The biaxial strain in the (0001) plane is sought at which TaNbC2 (P-6) has a density of 10.14 g/cm³, to within 0.02 g/cm³. The density is calculated with PET-MAD-S 1.6 using UPET. Runs can be performed at -2.4, -1.6, -0.8 and 0 %, and at no other setting.

The first run, at 0 %, gives 10.09 g/cm³. It is known that stretching a crystal usually lowers its density. As the value was too low, the search moved to -0.8 %, and the result was 10.21 g/cm³. The search ends without a match. The settings -0.8 % and 0 % are adjacent, and their results bracket the target of 10.14 g/cm³, yet both fall outside the tolerance. The closest result, 10.09 g/cm³, belongs to 0 %. A straight line between the two results meets the target at approximately -0.33 %.